### Searching among crystals that contain gallium for a given Debye temperature

Which of 13 crystals that contain gallium has a Debye temperature of 497.4 K, within 10.0 K? To answer this, we calculate the Debye temperature of one candidate after another with PBEsol in VASP 6.6.1.

For each candidate, the volume per atom has already been calculated. The table gives these values.

| candidate | structure | volume per atom (Å³) |
|---|---|---|
| AlGaInP3 | P3m1 | 21.9 |
| GaIn2As3 | I-4m2 | 26.3 |
| YGaIn2O6 | P-6m2 | 13.1 |
| AlGa3Sb4 | P-43m | 28.7 |
| GaRu2P | P2_1 | 13.5 |
| AlGa2Ag3S6 | P31c | 18.2 |
| Ga2In2Sb3P | Amm2 | 29.2 |
| Sc3GaC | Pm-3m | 17.5 |
| GaIn2Sb2As | I-4m2 | 30.4 |
| Sc3GaO | Pm-3m | 16.0 |
| AlGaIn2Sb4 | R3m | 31.8 |
| Ga5As4P | Imm2 | 22.1 |
| GaB3SbAs3 | Pmm2 | 16.8 |

Earlier results for crystals that contain gallium show that those with a larger volume per atom mostly have a lower Debye temperature. This guides the choice of the next candidate. Starting with AlGaIn2Sb4, we obtain 221.2 K. The value lies below the target, which points to a crystal with a smaller volume per atom. For GaB3SbAs3, with 16.8 Å³, the result is 492.1 K. The result matches the target of 497.4 K within the tolerance, so this is the crystal we were looking for.